# Tuning the density of InAlSb2 (P-4m2) by share of Sb replaced by As

This search varies the share of Sb replaced by As for InAlSb2 (P-4m2). The target is a density of 4.769 g/cm³, give or take 0.010 g/cm³. The calculations use PBEsol in VASP. We can run at 0, 25, 50, 75 and 100 %. No other settings are possible.

At 75 %, the first run yields 4.863 g/cm³. Too high so far. To find the direction, we try 100 %. The result is 4.768 g/cm³. This is within the tolerance of the target, 4.769 g/cm³. The search ends here, after two runs.